Tuning the lattice parameter c of Nb2C (CdI2 type) by pressure

Target: a lattice parameter c of 4.9164 Å for Nb2C (CdI2 type), within 0.0040 Å. Setting: pressure. Method: PBEsol in the unnamed code. Calculations are available only at 0, 3, 6 and 12 GPa.

The search begins at 0 GPa, with a result of 4.9467 Å. The value so far is too high. Since pressure usually shortens the lattice parameters, the next run uses 3 GPa. It gives 4.9252 Å. The change was in the right direction but too small. We go further, to 6 GPa, and obtain 4.9051 Å. No setting meets the tolerance. The target of 4.9164 Å lies between the results for 3 GPa and 6 GPa, two neighbouring settings. The closer one is 3 GPa, with 4.9252 Å. A straight line between the two results reaches the target near 4.3 GPa.